The task is to find, among 8 crystals that contain cadmium, a crystal whose transverse speed of sound is 1.8 km/s to within 0.1 km/s. The transverse speed of sound is computed with PBE in the unnamed code, one crystal after another. From earlier calculations we have the following values of mean nearest-neighbour distance for the candidates.

| candidate | structure | mean nearest-neighbour distance (Å) |
|---|---|---|
| Cd2AgCCl | Imma | 2.4602 |
| GaCd3C | Pm-3m | 2.5242 |
| ZnCdSiS4 | Imma | 2.3792 |
| Cd3TeS2 | I-4m2 | 2.6314 |
| Cd2Hg3Te3Se2 | Cm | 2.7524 |
| CdF2 | fluorite | 2.3736 |
| CdSn2Te2Se | P3m1 | 3.0533 |
| CdO | rock salt | 2.3838 |

Earlier results for crystals that contain cadmium show that those with a larger mean nearest-neighbour distance mostly have a lower transverse speed of sound. We use this to decide which candidate to try next. The first calculation, for CdO, gives 2.4 km/s. The value exceeds the target. Next is Cd2Hg3Te3Se2, with a larger mean nearest-neighbour distance, namely 2.7524 Å. The calculation gives 1.4 km/s. Drawing a straight line through the last two results, we expect the target at a mean nearest-neighbour distance of roughly 2.6050 Å. We take Cd3TeS2 (2.6314 Å) and obtain 1.8 km/s. This is within the tolerance: Cd3TeS2, with 1.8 km/s, is the crystal we were looking for.